Finding the share of Si replaced by Hf that gives Si3SnO8 (C2/m) a chosen lattice parameter b

This search looks for the share of Si replaced by Hf that gives Si3SnO8 (C2/m) a lattice parameter b of 6.261 Å, to within 0.040 Å. Each run is a PBEsol calculation in SIESTA. Calculations are available only at 0, 33.3, 66.7 and 100 %.

At 33.3 %, the first result is 6.024 Å. This falls short of the target. A second run is needed to find the direction. At 100 %, the value is 6.447 Å. A linear estimate from the last two runs puts the target near 71 %. The closest setting is 66.7 %, which gives 6.236 Å. The result lies within the tolerance. No further runs were needed.

The following table summarizes the runs. Their order is the order in which they were made.

```
share replaced (%),b (Å)
33.3,6.024
100,6.447
66.7,6.236
```